Target: a formation energy of -0.834 eV/atom, within 0.060 eV/atom, among 10 crystals that contain carbon. Candidates are computed one by one using revPBE in Quantum ESPRESSO. Earlier calculations give the volume per atom of each candidate:

```
candidate  structure  volume per atom (Å³)
Si2GeC         P-4m2                15.443
Hf2TiC2N        P3m1                11.720
NbWC          P4/nmm                13.309
HfNbC2        P4/mmm                11.992
Hf2NbC2N        P3m1                12.033
W3SiC4         P-43m                12.468
NbSiC         P4/nmm                12.118
NbAlC         P4/nmm                13.439
HfTaC2        P4/mmm                11.920
Ge3C           P-4m2                17.788
```

Earlier results show that, for crystals that contain carbon, the formation energy is mostly higher when the volume per atom is larger. This guides which candidate comes next.

1. First up is W3SiC4: 0.439 eV/atom.
2. Too high. Next is HfTaC2, with the smaller volume per atom of 11.920 Å³, giving -0.830 eV/atom.

The search ends with HfTaC2: -0.830 eV/atom, after two runs.